**Finding a crystal with a specified ionisation energy among films that contain hafnium**

We ask which of 10 films that contain hafnium has an ionisation energy of 7.99 eV, within 0.20 eV. We compute the ionisation energy for one candidate at a time with HSE06 in VASP. The geometries come from an earlier relaxation with PBE.

Previous calculations provide the band gap for all candidates. The table below collects them.

| candidate | crystal structure | film | band gap (eV) |
|---|---|---|---|
| HfSiSe(100) | P4/nmm | 3.6 Å | 0.5 |
| HfTiO4(001) | P2/c | 5.1 Å | 4.5 |
| ZrHfTi2O8(100) | I-4m2 | 10.2 Å | 4.5 |
| HfC(110) | zinc blende | 7.1 Å | 1.0 |
| Zr3Hf2O10(100) | – | 9 Å, Hf at the surface | 4.5 |
| HfAl2PbO6(11-20) | P-3m1 | 3.5 Å | 3.8 |
| HfSiTe4(110) | Cmc2_1 | 11.4 Å | 0.9 |
| HfSi2O6(001) | – | 8 Å, Hf at the surface | 2.1 |
| HfO2(101) | P4_2/nmc | 11.9 Å | 5.9 |
| HfSiO4(110) | F-43m | 5.9 Å | 6.1 |

In earlier results for films that contain hafnium, a larger band gap usually accompanies a higher ionisation energy. Candidates are chosen with this in mind.

1. We compute Zr3Hf2O10(100) first and obtain 6.14 eV.
2. The value lies below the target, so we move to a larger band gap. HfSiO4(110) has 6.1 eV and gives 8.90 eV.
3. Fitting a straight line to the last two results gives a band gap of about 5.6 eV. Of the candidates left, HfO2(101) lies closest with 5.9 eV. The calculation returns 7.87 eV.

With this result inside the tolerance, the search identifies this crystal and stops.